This memo describes a search for the pressure at which Al6AsP5 (P-4m2) has a lattice parameter c of 16.384 Å, within 0.010 Å. Each run is a calculation with PBEsol in VASP 6.6.1. Runs are possible at 0, 1, 2, 3 and 4 GPa and at no other setting.

Starting at 0 GPa, the calculation gives 16.506 Å.
So far the result is too high. It is known that pressure usually shortens the lattice parameters, and this points to 2 GPa as the next setting. That run gives 16.381 Å.
That result is close enough to 16.384 Å, and the search stops.